Runs with r2SCAN in the unnamed code are used to pin down the share of Na replaced by Li at which the band gap of NaRhO2 (R-3m) equals 1.766 eV, to within 0.007 eV. Only 0, 33.3, 66.7 and 100 % are on offer as run settings.

A first calculation at 0 % comes out at 1.725 eV.

As the opening run used the end-most setting and the result was too low, the search can only go one way from here. 66.7 % gave 1.770 eV.

That meets the target: 66.7 %, with 1.770 eV, after two runs in all.